### Worked example: searching films with (111) faces for a target surface energy

The task: among 12 films with (111) faces, find one with a surface energy of 1.21 J/m², give or take 0.05 J/m². Each candidate is calculated separately with EAM, using LAMMPS.

From earlier calculations we already know the mean nearest-neighbour distance of every candidate:

```
candidate   crystal structure    film  mean nearest-neighbour distance (Å)
TaCo3(111)         Cu3Au type   4.2 Å                               2.5097
Au(111)                   fcc  14.2 Å                               2.8025
Al(111)                   fcc   4.7 Å                               2.8638
Au3Pt(111)         Cu3Au type   9.3 Å                               2.7510
AuPd3(111)         Cu3Au type   4.5 Å                               2.6916
Co(111)                   fcc   8.1 Å                               2.4626
NiCu3(111)         Cu3Au type   4.1 Å                               2.4964
Pt(111)                   fcc   9.0 Å                               2.6819
Pd(111)                   fcc   6.7 Å                               2.6951
Co3Cu(111)         Cu3Au type   6.1 Å                               2.4945
MgAg3(111)         Cu3Au type   4.7 Å                               2.8068
Al2Pd(111)       antifluorite  13.7 Å                               2.5745
```

To choose the next candidate, we use a trend from earlier results for films with (111) faces: where the mean nearest-neighbour distance is larger, the surface energy is mostly lower. As a first try we take TaCo3(111). The calculated surface energy is 2.02 J/m². That's above the target. Next is Au3Pt(111), whose mean nearest-neighbour distance is larger at 2.7510 Å, and it gives 0.59 J/m². From the last two results, a straight line points to a mean nearest-neighbour distance of about 2.6464 Å. Among those left, Pt(111) is closest with 2.6819 Å. The calculation gives 1.44 J/m². Drawing a straight line through the last two points, we expect the target near a mean nearest-neighbour distance of 2.7006 Å. The closest candidate left is Pd(111), at 2.6951 Å. Its result is 1.22 J/m². So this crystal is the one we were looking for.